Aim: find the biaxial strain in the (10-10) plane at which Li9P2N (R-3m) has a volume per atom of 15.9 Å³ (tolerance 0.1 Å³). Method: PBEsol, run in SIESTA 5.4.2. Possible settings for the runs: -3, -1.5, 0, +1.5 and +3 % only.

Began at 0 % and got 16.7 Å³.

-3 % next, because the value is too high and stretching a crystal usually gives it more volume. Result: 15.8 Å³.

Inside the tolerance, so search finished. Total: two runs.

Interpolated between runs: 15.9 Å³ exactly at roughly -2.67 %.